# A search for a set shear modulus across crystals that contain phosphorus

We search 15 crystals that contain phosphorus for a shear modulus of 32.4 GPa within 0.9 GPa, running PET-OMAD-S+D3(BJ) in UPET on one candidate after another.

We already know the mean nearest-neighbour distance of each candidate from earlier calculations, listed here.

```
candidate     structure  mean nearest-neighbour distance (Å)
In3AsP2            Imm2                                2.534
AlGa2BP4          P-42m                                2.133
AlIn2P3            P3m1                                2.429
AlGaInP3           P3m1                                2.366
AlGeP              P3m1                                2.352
NaSrIn3P4         P-43m                                2.618
Sr2Ca2AsPBr2     I4/mmm                                2.950
Ga2AsP             P3m1                                2.358
Al3In2As4P         Imm2                                2.451
AlInBiP              Pm                                2.511
Al2AsP             P3m1                                2.374
Al6SbAsP4            Cm                                2.375
Al3In2P5           Imm2                                2.376
Al3GaSbAs2P          Pm                                2.418
In2AsP             P3m1                                2.546
```

Earlier results for crystals that contain phosphorus show that a larger mean nearest-neighbour distance mostly goes with a lower shear modulus. This guides the choice of the next candidate.

The first candidate is AlInBiP, with a shear modulus of 19.4 GPa. Below target. Next comes AlGeP, with a smaller mean nearest-neighbour distance (2.352 Å), and the result is 42.0 GPa. The straight line through the two latest results hits the target near a mean nearest-neighbour distance of 2.420 Å. Al3GaSbAs2P, at 2.418 Å, is the nearest remaining choice and returns 34.7 GPa. A linear estimate places the target at about 2.439 Å in mean nearest-neighbour distance, so we run AlIn2P3, whose mean nearest-neighbour distance of 2.429 Å is nearest. The result is 32.9 GPa. That value meets the target, which identifies this crystal and ends the search.